For CdS (zinc blende), find the thickness of a film with (110) faces that gives an electron affinity of 4.393 eV, within 0.030 eV. Method r2SCAN, program unnamed. Settings other than 6.2, 10.3, 14.4 and 18.5 Å cannot be run.

Start at 18.5 Å, giving 4.469 eV. Since the first run already sat at an end of the range and came out too high, the search can only move the other way. 10.3 Å gives 4.224 eV.

Target between 10.3 Å and 18.5 Å, so a run at 14.4 Å: 4.376 eV. That meets the target of 4.393 eV within tolerance after three runs. Search complete.